# Finding the right pressure for the change in volume per atom of CuIrMo2 (Pmm2)

The aim was a change in volume per atom of -2.76 % for CuIrMo2 (Pmm2), within 0.10 %, by adjusting the pressure. All runs were PET-OMAD-S calculations in UPET. The set-up only allows runs at 2, 4, 6 and 8 GPa, so I can't check any intermediate values.

To begin with I did a run at 6 GPa and got -2.09 %. That is above the target. To see which way the value moves, a second run was needed, and at 2 GPa it gave -0.73 %.

Fitting a straight line to the last two runs points to about 8.0 GPa. The run at 8 GPa, as close to that as the settings allow, gave -2.74 %. That falls within the tolerance, so no further runs were needed.